The question is which of 12 crystals that contain lutetium has a formation energy of -2.496 eV/atom, within 0.100 eV/atom. The formation energy is calculated one candidate at a time with PBEsol in SIESTA. The table below gives the volume per atom of each candidate, taken from earlier calculations.

| candidate | structure | volume per atom (Å³) |
|---|---|---|
| LuYTl6 | P4/mmm | 25.5 |
| RbLuS2 | R-3m | 25.4 |
| LuAl2GaO6 | P4/mmm | 9.8 |
| LuYAu6 | R-3m | 19.1 |
| LuGaAsP | Pmm2 | 25.7 |
| LuYCu6 | R-3m | 15.9 |
| LiLuO2 | I4_1/amd | 11.7 |
| Lu2SiGeO7 | Cm | 13.0 |
| BaLu2Ta | P-6m2 | 27.1 |
| BaLu2Hf | P-6m2 | 29.1 |
| LuS | rock salt | 18.8 |
| Lu2ScGaSe6 | P-6m2 | 26.1 |

The choice of candidates follows a trend seen in earlier results for crystals that contain lutetium. In these, a larger volume per atom usually comes with a higher formation energy. The search begins with RbLuS2, which gives a formation energy of -1.993 eV/atom. Too high, so we move to a smaller volume per atom. The candidate is LuYAu6, at 19.1 Å³. The calculation yields -0.681 eV/atom. Contrary to expectation, LuYAu6 moved the result away from the target. The volume per atom is only a rough guide. Since the value lies above the target, LuAl2GaO6 follows, with its smaller volume per atom of 9.8 Å³. It yields -2.447 eV/atom. This crystal meets the requirement. The search ends after three runs.